This record follows a search for the biaxial strain in the (001) plane that brings the mean nearest-neighbour distance of AlAs (zinc blende) to 2.444 Å, within 0.001 Å. All runs used r2SCAN in GPAW. Results can be looked up for the settings -3, -2, -1 and 0 %, but not for any intermediate setting.

The search begins with a run at -3 %. The result is 2.435 Å.

We know that stretching a crystal usually moves its atoms apart. With the value too low, the next run uses -2 % and gives 2.444 Å. This meets the target within the tolerance. In total the search took two runs.